**Finding the share of Cl replaced by Br that gives ZrCl4 (P2/c) a target band gap**

We want to find the share of Cl replaced by Br at which ZrCl4 (P2/c) has a band gap of 2.796 eV, to within 0.010 eV, using PBE+D3(BJ) in VASP 6.6.1. The settings open to us are 0, 37.5, 62.5, 87.5 and 100 %, and no runs are possible in between.

Starting from 100 %, the result is 2.748 eV.

The first run used the setting at the very end of the range, and its result came out too low. That leaves only the settings on one side of it, so the next run used 62.5 %, which gave 2.799 eV.

The result is within the tolerance, which completes the search after two runs.